Determination of the share of Cl replaced by Br that yields a prescribed refractive index in AgCl (rock salt)

At which share of Cl replaced by Br does the refractive index of AgCl (rock salt) come to 2.338, within 0.010? This is determined below with PBE in the unnamed code. The settings considered here are restricted to 0, 25, 50, 75 and 100 %.

At 100 %, a value of 2.434 is obtained. The first calculation used the setting at one end of the range and gave a value above the target. The search was accordingly restricted to the remaining side, where 75 % yielded 2.383. A straight line through the last two runs reaches the target at about 53 %. The nearest available setting, 50 %, gives 2.332. With this value, the target of 2.338 is met within the tolerance, so the search was ended after three runs.

The following table gathers every run reported here, in order of execution.

| share replaced (%) | long-wavelength refractive index |
|---|---|
| 100 | 2.434 |
| 75 | 2.383 |
| 50 | 2.332 |